Among 11 crystals of two elements, we look for a crystal whose shear modulus equals 19.62 GPa within 2.00 GPa. Each candidate is calculated in turn with PET-OMAD-S in UPET. For each candidate, the mean nearest-neighbour distance is known from earlier calculations and appears in the table below.

| candidate | structure | mean nearest-neighbour distance (Å) |
|---|---|---|
| ZrNi | Cmcm | 2.6174 |
| Hg2Pt | P4/mmm | 2.7753 |
| GeC | zinc blende | 1.9764 |
| SrSn | Cmcm | 3.1748 |
| Sn3Pb | Cu3Au type | 3.3805 |
| NiCu3 | P-6m2 | 2.4883 |
| PtSi | NiAs type | 2.5126 |
| NbAg3 | Fm-3m | 2.7948 |
| Si5Ge | C2/m | 2.3542 |
| PtTe2 | CdI2 type | 2.7019 |
| Ge7Pb5 | P3 | 2.6141 |

The choice follows a trend from earlier results for crystals of two elements: those with a larger mean nearest-neighbour distance mostly show a lower shear modulus.

A first calculation for ZrNi gives 38.72 GPa. The value exceeds the target, and we choose Hg2Pt, whose mean nearest-neighbour distance is larger at 2.7753 Å. It gives 29.04 GPa. The last two results place the target at a mean nearest-neighbour distance of about 2.9290 Å on a straight line. Nearest among the remaining crystals is NbAg3 (2.7948 Å), which gave 31.06 GPa. Here NbAg3 breaks the expected trend, ending further from the target, and mean nearest-neighbour distance therefore cannot decide alone. The search continues. To bring the value down, we select SrSn, whose mean nearest-neighbour distance of 3.1748 Å is larger, and obtain 20.10 GPa. This crystal meets the requirement, and no further candidates need checking.